The task is to find the biaxial strain in the (11-20) plane at which SiO2 (P6_422) has a minimum direct gap of 8.479 eV, give or take 0.005 eV. We use PBE0@PBE in GPAW and try one setting after another. It is important to know that the atomic positions and cell shapes came from an earlier relaxation with PBEsol. Only -3.6, -2.4, -1.2 and 0 % are available as settings for the runs, and any answer must be chosen from among them.

At −2.4 %, the starting point of the search, the result is 8.509 eV. That lies above the target, and one run alone cannot tell us the direction. A second run at −3.6 % gives 8.512 eV. Since the result got worse, we go in the opposite direction to −1.2 % and obtain 8.477 eV. This is close enough to 8.479 eV to count as a match, so no further runs are needed. In total we made three runs. For a more precise answer, interpolation between the runs puts exactly 8.479 eV at about −1.27 %.

The table below lists every run described above, in the order in which we carried them out.

| strain (%) | minimum direct gap (eV) |
|---|---|
| −2.4 | 8.509 |
| −3.6 | 8.512 |
| −1.2 | 8.477 |